The target is a volume per atom of 10.905 Å³ for ZnGa2O4 (spinel), with a tolerance of 0.070 Å³. The setting varied is the share of Ga replaced by Sc. Each run uses PBE in the unnamed plane-wave code. Runs were possible only at the settings 0, 25, 50, 75 and 100 %.

We begin at 75 %. The result is 11.834 Å³. The value is too high. A single run cannot show the trend, so we also run at 100 %. That gives 12.174 Å³. Fitting a straight line to the last two runs points to about 7 %. We take 0 % as the nearest option. The result is 10.767 Å³. Since the target falls between the values at 0 % and 75 %, we run at 50 %. This gives 11.489 Å³. The target lies between the results at 0 % and 50 %. The next run is at 25 %, between them. It gives 11.133 Å³. Neither 0 % nor 25 % gives a result within the tolerance. Their results lie on opposite sides of the target of 10.905 Å³. The closest value is 10.767 Å³, from 0 %. Linear interpolation between them gives approximately 9 %.

Each run mentioned so far appears in the table below. Rows follow the order in which the runs were made.

<table>
<tr><th>share replaced (%)</th><th>volume per atom (Å³)</th></tr>
<tr><td>75</td><td>11.834</td></tr>
<tr><td>100</td><td>12.174</td></tr>
<tr><td>0</td><td>10.767</td></tr>
<tr><td>50</td><td>11.489</td></tr>
<tr><td>25</td><td>11.133</td></tr>
</table>